For Li3PO4 (Pnma), I searched for the biaxial strain in the (010) plane that brings the minimum optical phonon frequency to 82.2 cm⁻¹ ± 0.4 cm⁻¹. All runs used PET-OMAD-S in UPET 0.3.1. Only the settings 0, +1, +2 and +3 % are open to me for calculations.

At 0 %, the first result was 88.1 cm⁻¹. I started at the end of the available range and got a value that was too high. That leaves only the settings on one side, and I continued with +2 %, which gave 82.0 cm⁻¹. The result lies within the tolerance of the target, so no further runs are needed. The exact target of 82.2 cm⁻¹ corresponds to roughly +1.93 %, interpolated between the runs.